The aim is to find, among 12 crystals of four elements, a crystal whose maximum zone-centre phonon frequency without LO shift is 270 cm⁻¹ to within 10 cm⁻¹. Candidates are calculated one after another using PBE+D3 in CP2K.

Values of the mean nearest-neighbour distance, known from earlier calculations, are listed for all candidates below.

```
candidate	mean nearest-neighbour distance (Å)
Ag2PbAsI (P3m1)	2.764
Li4PbSe2I2 (P4/mmm)	2.675
AlGaInSb3 (Cm)	2.708
Cd3TeSeS (P3m1)	2.625
AlGa2BiAs2 (I-4m2)	2.543
AlGaIn2Se6 (R3)	2.594
AlInCu2Te4 (I-4)	2.622
LiAgBrCl (P4/mmm)	2.759
AlGaIn2Sb4 (P-4m2)	2.740
GaInTeSe (P-6m2)	2.625
AlTlAsP (P3m1)	2.507
Bi4PIO4 (C2/m)	2.455
```

The selection is guided by a trend seen in earlier results for crystals of four elements: those with a larger mean nearest-neighbour distance tend to have a lower maximum zone-centre phonon frequency without LO shift.

1. For the first candidate, LiAgBrCl, the maximum zone-centre phonon frequency without LO shift comes out as 164 cm⁻¹.
2. Being too low, the last result points to a smaller mean nearest-neighbour distance. Cd3TeSeS, with 2.625 Å, is calculated next and gives 262 cm⁻¹.

Since the value is sufficiently close to the target of 270 cm⁻¹, this is the crystal that was being looked for. The search required two runs.